Which biaxial strain in the (001) plane gives NaMgAs (P4/nmm) a volume per atom of 22.268 Å³, to within 0.080 Å³? We find out by calculating with PBE+D3(BJ) in SIESTA. Here the calculations cover -2.4, -1.2, 0, +1.2 and +2.4 % and no other settings.

Running first at -1.2 %, we get 21.938 Å³.

Right now we are too low. Here the physics helps: stretching a crystal usually gives it more volume. That points us to +1.2 %, which gives 22.704 Å³.

A straight line through the last two runs hits the target at about -0.2 %. The nearest setting we can use is 0 %, and it gives 22.322 Å³.

Close enough: the result sits within the tolerance, so the search ends here.